**Which share of Nb replaced by Mo gives the lattice parameter b we want for TaNb2P3 (C2)**

Goal: find the share of Nb replaced by Mo that brings the lattice parameter b of TaNb2P3 (C2) to 11.0705 Å, give or take 0.0040 Å. Method: PET-OMAD-S+D3(BJ), code: UPET. Only 0, 8.33, 12.5 and 25 % are available as settings for a run.

We start at 25 % and get 11.0332 Å.

With the first run at an end of the range and its value too low, there is just one side left to search. Next in line is 12.5 %, giving 11.0678 Å. This is within the tolerance, and the search is complete after two runs.